Calculations with LDA in CP2K are used to identify the strain along [0001] under uniaxial stress that brings the minimum direct gap of Na4HgP2 (R-3m) to 0.92 eV, within 0.01 eV. The atomic positions and cell shapes were taken from earlier relaxations carried out with PBEsol. For this purpose, computations are limited to the values -1.5, -0.75, 0, +0.75 and +1.5 %.

The search begins at 0 %, where the result is 0.97 eV. The value exceeds the target, but one run gives no indication of the direction to take. A second run at +1.5 % gives 0.86 eV. According to a linear estimate from the last two runs, the target lies at about +0.68 %. The calculation is carried out at +0.75 %, the nearest available setting, and produces 0.92 eV. This value lies within the tolerance, and the search concludes.